Calculations with PBEsol, performed in the unnamed code for one candidate at a time, are used to find which of 9 crystals of space group P-6m2 has a transverse speed of sound of 3.612 km/s to within 0.070 km/s.

The table below lists the mean nearest-neighbour distance of the candidates, taken from earlier calculations.

| candidate | mean nearest-neighbour distance (Å) |
|---|---|
| Sr2NiCuAs2 | 2.648 |
| BaAlGe | 2.855 |
| La2AlGaNi8 | 2.498 |
| TaNb2CN2 | 2.211 |
| NbMo2CN2 | 2.178 |
| HfTiGe2 | 2.739 |
| CuRu5 | 2.600 |
| VW3N4 | 2.136 |
| TiNbCo6 | 2.441 |

In earlier results for crystals of space group P-6m2, the crystals with a larger mean nearest-neighbour distance mostly have a lower transverse speed of sound. The search makes use of this.

1. The first candidate is TaNb2CN2, with a calculated transverse speed of sound of 4.457 km/s.
2. As the result exceeds the target, the next candidate should have a larger mean nearest-neighbour distance. La2AlGaNi8, at 2.498 Å, is chosen and yields 2.751 km/s.
3. As the result falls short of the target, the next candidate should have a smaller mean nearest-neighbour distance. TiNbCo6, at 2.441 Å, is chosen and yields 3.682 km/s.

The search among the crystals is therefore complete, with this crystal meeting the target of 3.612 km/s.